Control of the volume per atom of KTaO3 (cubic perovskite) through the biaxial strain in the (110) plane

The question here is at which biaxial strain in the (110) plane the volume per atom of KTaO3 (cubic perovskite) reaches 13.06 Å³, within 0.03 Å³. I answered it with PBEsol calculations in VASP. Only a fixed set of settings could be run, namely -2, -1, 0, +1 and +2 %.

My first calculation was made at 0 % and gave 12.71 Å³.

The last result was too low, and because stretching a crystal usually gives it more volume, the following run used +2 %. It returned 13.05 Å³. Since this value lies within the tolerance, no further runs were needed, and the search took two runs in total.